## Finding the strain along [111] under uniaxial stress that gives LaAlO3 (cubic perovskite) a chosen band gap

We want to find the strain along [111] under uniaxial stress at which LaAlO3 (cubic perovskite) has a band gap of 3.42 eV, with a tolerance of 0.01 eV. To do this, we run PBE calculations in SIESTA at several settings. Only a fixed set of settings is available for the runs, namely -4.5, -3, -1.5 and 0 %.

We begin at 0 % and obtain 3.45 eV. We started at the edge of the range of settings. That result was too high, which left only the settings on one side as candidates. Of these, -3 % came next, with a result of 3.39 eV. Drawing a straight line through the last two results, we expect the target near -1.5 %. We take the closest setting we can, -1.5 %, and get 3.42 eV. This result meets the target within the tolerance, so we stopped the search at this point.